Search over share of V replaced by Zr for a target mean nearest-neighbour distance of V (bcc)

The task is to find the share of V replaced by Zr at which the mean nearest-neighbour distance of V (bcc) reaches 2.74 Å, within 0.03 Å. This is determined by calculations with PBE in VASP. Runs are limited to 0, 25, 50, 75 and 100 %.

A first calculation at 50 % yields 2.90 Å. This is above the target. Since one run does not show which direction to take, a second run is made at 0 %. It gives 2.60 Å. A straight line through the last two points meets the target at about 23 %, so the next run is at 25 %, the nearest available setting. It gives 2.73 Å. This meets the target of 2.74 Å within the tolerance, and the search stops here.

All runs are summarised below in the order of execution.

```
share replaced (%)  mean nearest-neighbour distance (Å)
50                                                 2.90
0                                                  2.60
25                                                 2.73
```